Determination of the pressure at which Au5Sn (R32) attains a given mean nearest-neighbour distance

The mean nearest-neighbour distance of Au5Sn (R32) is to be brought to 2.8445 Å, with a tolerance of 0.0040 Å, by varying the pressure. All values are obtained from rev-vdW-DF2 calculations in VASP 6.6.1. Only a limited set of settings is available for the calculations, namely 0, 5, 10, 15 and 20 GPa.

First, the calculation is carried out at 0 GPa. The result is 2.9252 Å.

It is known that pressure usually brings the atoms closer together. With the current value too high, the setting is therefore moved to 5 GPa, and 2.8982 Å is obtained.

A straight line through the last two runs reaches the target at about 14.9 GPa. The nearest available setting is 15 GPa, which gives 2.8535 Å.

A further step in the same direction is needed. At 20 GPa, the calculation gives 2.8348 Å.

The search is ended without success. Although 2.8445 Å is bracketed by the results for 15 GPa and 20 GPa, both lie outside the tolerance. The best available setting is 15 GPa, with 2.8535 Å, while interpolation suggests that the target would be reached at about 17.4 GPa.